This section seeks the share of P replaced by As at which P3N5 (Imm2) attains a band gap of 3.31 eV, to within 0.09 eV, using HSE06@PBE as implemented in GPAW. Structural relaxation had been performed earlier with PBEsol, and the resulting crystal structures were used as they were. Calculations are available only at 0, 33.3, 66.7 and 100 %, so the answer can be given only in terms of these settings.

A first calculation at 100 % gives a value of 2.27 eV.

The opening run used a setting at the limit of the range, and its value turned out to be too low. This left only one side of the range open, so the search moved on to 66.7 %, where the value was 3.27 eV. This lies within the tolerance of the target, and the search therefore ends here.